# Reaching a target density in Ga3SbAs2 (P3m1) by varying the share of Ga replaced by Al

To find the share of Ga replaced by Al at which Ga3SbAs2 (P3m1) has a density of 4.2 g/cm³, within 0.1 g/cm³, a series of PET-OMAD-S calculations was run in UPET. Only the settings 0, 33.3, 50, 83.3 and 100 % were available for the runs.

The search begins at 100 %, with a result of 3.9 g/cm³.
The opening run sat at one end of the available settings, and the value it produced was too low. The remaining candidates all lie on one side, so 50 % comes next. Its result is 4.7 g/cm³.
According to a straight line through the previous two runs, the target lies at about 81 %. At 83.3 %, the setting closest to this, the calculation gives 4.2 g/cm³.
The value is close enough to the target, and the search ends after three runs.